## Matching a required formation energy within crystals that contain titanium

The aim is to find which of 10 crystals that contain titanium has a formation energy of -3.0044 eV/atom, to within 0.1000 eV/atom. The formation energy is calculated for one candidate at a time with MACE-MPA-0 in MACE.

Each candidate's mean nearest-neighbour distance is already known from earlier work and is given in the table below.

```
candidate            mean nearest-neighbour distance (Å)
Ti2NiPtSi2 (P2_1/m)                                 2.42
KLaTi2O6 (I-42m)                                    2.10
Ti3In (Pm-3n)                                       2.71
TiCrS2 (P-3m1)                                      2.48
ZrTiNbO6 (P3m1)                                     2.12
TiTaGe2 (Pmm2)                                      2.70
Zr2HfTiSi4 (Pmm2)                                   2.67
ZrHfTiN3 (P-3m1)                                    2.21
TiPd5 (F-43m)                                       2.74
NaTi2BiO6 (P4mm)                                    1.96
```

Among crystals that contain titanium, a larger mean nearest-neighbour distance has mostly gone with a higher formation energy in earlier results. The search uses this to pick the next candidate.

The first candidate is TiPd5, with a formation energy of -0.1620 eV/atom.

Too high, so KLaTi2O6 is chosen next for its smaller mean nearest-neighbour distance of 2.10 Å. Its result is -3.1593 eV/atom.

Drawing a straight line through the two latest results gives a mean nearest-neighbour distance of about 2.13 Å. ZrTiNbO6, with 2.12 Å, is the nearest of those remaining and gives -2.9442 eV/atom.

This crystal is therefore the one that was looked for, and no further candidates need checking.